# Finding the strain along [111] under uniaxial stress that gives AlAs (zinc blende) the uniaxial stress I want

To find the strain along [111] under uniaxial stress at which AlAs (zinc blende) has a uniaxial stress of 0.902 GPa (within 0.100 GPa), I ran a series of GFN1-xTB calculations with tblite. The calculations can only be done at -1, -0.5, +0.5 and +1 %, not at values in between.

At −0.5 %, the first result is −0.481 GPa. Because more stretching needs more tensile stress, a result that is too low points toward +0.5 %. Running that setting gives 0.467 GPa. Following a linear estimate based on the last two runs, the target lies near +0.96 %. The nearest available choice, +1 %, gives 0.946 GPa. The result is within the tolerance, which ends the search after three runs.